The aim was to find the strain along [010] under uniaxial stress at which the minimum direct gap of W4Se5S3 (Cm) reached 1.32 eV, within 0.01 eV. This was determined by calculations with rev-vdW-DF2 in VASP. Only the settings -1.5, -0.75, 0, +0.75 and +1.5 % were open to calculation.

A first calculation at 0 % yielded 1.30 eV. With the result too low and no direction yet known, the next run was placed at −1.5 %. It gave 1.25 eV. A linear estimate from the last two runs gave about +0.60 %, and the calculation was therefore made at +0.75 %, the nearest setting, yielding 1.32 eV. The result lay within the tolerance around the target of 1.32 eV, so no further run was made.